**Finding the thickness of a film with (11-20) faces that gives BN (wurtzite) a set minimum direct gap**

Using PBE in the unnamed plane-wave code, we searched for the thickness of a film with (11-20) faces giving a minimum direct gap of 4.249 eV for BN (wurtzite), to within 0.020 eV. The available runs covered 5.1, 7.7, 10.2 and 12.8 Å and no other settings.

The first run, at 12.8 Å, gave 4.335 eV. Because the first run, at an extreme setting, already gave a value that was too high, the search could only move in one direction. 7.7 Å came next and gave 4.239 eV. The value was within the tolerance, which ended the search.